To find the strain along [110] under uniaxial stress at which TiSiO4 (I-4m2) had an isotopically pure lattice thermal conductivity at 300 K of 21.5 W/(m K), within 0.3 W/(m K), a series of PBEsol calculations was run in VASP. The calculations were restricted to the settings -1.2, 0, +1.2 and +2.4 %, and no other values were accessible.

The first run, at +1.2 %, gave 22.0 W/(m K).
The value lay above the target, but one run did not indicate the direction of change. A second run at +2.4 % gave 20.5 W/(m K).
For +1.2 % and +2.4 %, two neighbouring settings, the results enclosed the target of 21.5 W/(m K) without either coming within the tolerance. I therefore recorded +1.2 % as the closest, with 22.0 W/(m K). Along a straight line between the two results, the target was reached at about +1.6 %.